This section identifies which of 8 films that contain oxygen has an electron affinity of 4.2 eV, within 0.1 eV. The electron affinity is calculated for one candidate at a time with PBE in CP2K. Before these calculations, the structures had been relaxed using PBEsol.

Each candidate's band gap has been determined in earlier calculations. The values are as follows.

```json
[
  {"candidate": "In2O3(100)", "crystal structure": "Pbcn", "film": "8.0 Å", "band gap (eV)": 1.198},
  {"candidate": "Mg2P2O7(110)", "crystal structure": "C2/m", "film": "5.0 Å", "band gap (eV)": 4.499},
  {"candidate": "BaCO3(100)", "crystal structure": "C2/m", "film": "13.5 Å", "band gap (eV)": 3.977},
  {"candidate": "Mg2SnO4(010)", "crystal structure": "Pbam", "film": "4.9 Å", "band gap (eV)": 2.799},
  {"candidate": "ZrO2(110)", "crystal structure": "I4_1/amd", "film": "7.1 Å", "band gap (eV)": 3.301},
  {"candidate": "TaCrO4(110)", "crystal structure": "I4_1md", "film": "7.0 Å", "band gap (eV)": 1.043},
  {"candidate": "TiO2(110)", "crystal structure": "I4_1/amd", "film": "6.7 Å", "band gap (eV)": 2.238},
  {"candidate": "Ge2N2O(010)", "crystal structure": "Cmc2_1", "film": "8.7 Å", "band gap (eV)": 1.860}
]
```

For films that contain oxygen, previous results show a smaller electron affinity in most cases where the band gap is larger. This relation directs the search.

Calculated first, Mg2P2O7(110) has an electron affinity of 2.8 eV. This is too low, so a crystal with a smaller band gap is taken next: ZrO2(110), whose band gap is 3.301 eV. It gives 2.7 eV. The result for ZrO2(110) moved away from the target, contrary to the rule of thumb, so the band gap does not determine the outcome alone. The search continues. As the result falls short of the target, the next candidate has a smaller band gap. This is Ge2N2O(010), at 1.860 eV, which gives 4.7 eV. Joining the two latest results by a straight line gives a band gap of roughly 2.220 eV for the target. Among those left, TiO2(110) (2.238 eV) is nearest, and its result is 4.3 eV. This crystal is therefore the one sought, and the search ends.